This report covers a search for the pressure that gives InPd2Ge (C222) a change in volume per atom of -7.0 % within 0.2 %, based on PBEsol calculations in VASP. Calculations are restricted to the settings 2.5, 5, 7.5 and 10 GPa.

The initial calculation is made at 7.5 GPa and returns -5.4 %. This is too high, and the direction is not yet known. A second run at 2.5 GPa gives -2.0 %.

By a linear estimate the target lies at about 9.9 GPa. The nearest setting, 10 GPa, is run next and gives -6.9 %. This agrees with the target within tolerance, which ends the search.